**Searching crystals that contain sulfur for a chosen minimum direct gap**

Which of 11 crystals that contain sulfur has a minimum direct gap of 1.00 eV, to within 0.08 eV? We calculate the minimum direct gap for one candidate at a time, using PBE+D3(BJ) in Quantum ESPRESSO 7.5. Note for beginners: the structures were not relaxed with the same method. That step was done beforehand with PBEsol.

For every candidate we already know the mean atomic mass, as shown in the following table.

| candidate | structure | mean atomic mass (u) |
|---|---|---|
| Zn4CdS5 | R3m | 53.4 |
| Cd6Se5S | P3m1 | 91.8 |
| CuSbS2 | Pnma | 62.4 |
| Na3SbS3 | R3c | 41.0 |
| Zn8Se3S5 | P3m1 | 57.5 |
| Al2S3 | Cc | 30.0 |
| SbS2 | C2/c | 62.0 |
| Cd2SeS | P3m1 | 84.0 |
| Zn7Se3S4 | R3m | 58.8 |
| Zn3Hg2SeS4 | Imm2 | 80.5 |
| Bi2SO2 | I4/mmm | 96.4 |

In earlier results for crystals that contain sulfur, the mean atomic mass and the minimum direct gap mostly move in opposite directions, with a higher mean atomic mass going with a smaller minimum direct gap. This tells us which candidate to pick. First, Cd2SeS: the calculation gives 0.76 eV. That falls short of the target, so we choose a candidate with a lower mean atomic mass, namely Zn3Hg2SeS4 at 80.5 u. The calculation gives 0.52 eV. This time the rule of thumb fails: Zn3Hg2SeS4 is further from the target than before. So mean atomic mass is not all that counts, and we keep going. We are below the target, so we go to CuSbS2, whose mean atomic mass is lower at 62.4 u. This gives 0.98 eV. That falls within the tolerance, so the search among the crystals is complete.